At which strain along [100] under uniaxial stress does the minimum direct gap of CsPbBrCl2 (P4/mmm) reach 1.65 eV, within 0.01 eV? Calculations with revPBE in ABINIT 10.8.3 are used to answer this question. The geometries were not optimised in these calculations but taken from an earlier relaxation with PBEsol. Calculations are available only at the following settings: -3, -2, -1 and 0 %.

At 0 %, the starting point, the calculation returns 1.77 eV.

With the extreme setting of the first run giving too high a result, every remaining candidate lay on a single side of it. Of these, -2 % was tried next, and the calculation returned 1.65 eV. The result falls within the tolerance, which concludes the search.